# Dependence of the volume per atom of Ba2GeO4 (I4/mmm) on strain along [001] under uniaxial stress

The question addressed was at what strain along [001] under uniaxial stress the volume per atom of Ba2GeO4 (I4/mmm) would be 15.58 Å³, with a tolerance of 0.01 Å³. It was answered by a series of MACE-MPA-0 calculations in MACE. Runs were possible only at the following settings: -1, 0, +1 and +2 %.

At 0 %, the initial calculation yielded 15.44 Å³. The current value was too low, and because stretching a crystal usually gives it more volume, the search turned to the side this implied. At +2 % the result was 15.58 Å³. The value was within the tolerance, so the search concluded after two runs.